Our aim is to tune the share of P replaced by As until the lattice parameter a of InP3 (R-3m) equals 7.504 Å within 0.003 Å, with every step computed using r2SCAN in VASP. In answering it, we can draw only on calculations at 0, 4.17, 8.33 and 16.67 %, the settings at which runs are possible.

The first run, at 8.33 %, gives 7.514 Å. This is too high, and a single run does not tell us which way to move, so a second run is made at 16.67 %. It gives 7.553 Å. The last step went the wrong way, so the next run is at 4.17 %, on the other side. It gives 7.498 Å. In the end, no setting qualifies. The target of 7.504 Å falls between the results for the adjacent settings 4.17 % and 8.33 %, and both lie outside the tolerance. The closest result belongs to 4.17 %, namely 7.498 Å, and linear interpolation between the two indicates that the target would be met at about 5.7 %.